## How we set the density of Ba2TaGaO6 (P4/mmm) by changing the biaxial strain in the (100) plane

What we set out to find was the biaxial strain in the (100) plane that brought the density of Ba2TaGaO6 (P4/mmm) to 7.809 g/cm³ within 0.030 g/cm³, using PBEsol calculations in the unnamed plane-wave code. Only the settings -1.2, 0, +1.2 and +2.4 % are admissible for the calculations.

Our first try was at 0 %, which came out at 7.878 g/cm³.

At this point the value was too high. We knew that stretching a crystal usually lowers its density, so we moved to +1.2 %, which gave 7.747 g/cm³.

We had bracketed 7.809 g/cm³ between the neighbouring settings 0 % and +1.2 %, but both results missed it by more than the tolerance. +1.2 % was the closer, with 7.747 g/cm³. If we drew a straight line between the two, it met the target at around +0.6 %.